The aim was to find the biaxial strain in the (010) plane at which the mean nearest-neighbour distance of PdPtGe (Pm) came to 2.5315 Å, within 0.0020 Å. The runs used PBE in VASP. Only a fixed set of settings was available for the simulations: -1.6, -0.8, 0, +0.8 and +1.6 %.

The initial run was made at 0 % and gave 2.5387 Å. The value so far was too high. Since stretching a crystal usually moves its atoms apart, the next run used -1.6 %, which gave 2.5217 Å. A linear estimate from the last two runs put the target near -0.68 %, so the run was made at -0.8 %, the closest setting available. It gave 2.5307 Å. This result fell within the tolerance, so no further runs were needed. In all, the search took three runs.